### Picking a crystal with a given minimum direct gap from crystals of space group P2_1/m

We are looking for a crystal among 9 crystals of space group P2_1/m with a minimum direct gap of 1.1 eV, give or take 0.2 eV. Each candidate is calculated in turn with r2SCAN in the unnamed plane-wave code. For each candidate the mean atomic mass is already available:

| candidate | mean atomic mass (u) |
|---|---|
| YP5 | 40.6 |
| SrSO3 | 33.5 |
| TaVO5 | 44.6 |
| ZrHfS4 | 66.3 |
| BaSO3 | 43.5 |
| Ba2ZnAsN | 85.8 |
| Sr2ZnBiP | 96.1 |
| Y2Si2O7 | 31.5 |
| TaNbO5 | 50.6 |

In earlier results for crystals of space group P2_1/m, the crystals with a smaller minimum direct gap were mostly the ones with a higher mean atomic mass, so we use the mean atomic mass to guide the search. Our first calculation is for Y2Si2O7. The result is 6.1 eV. The result is above the target, so we move to a higher mean atomic mass and try Ba2ZnAsN, at 85.8 u. It gives 1.0 eV. So this crystal matches within the tolerance, and the search stops here.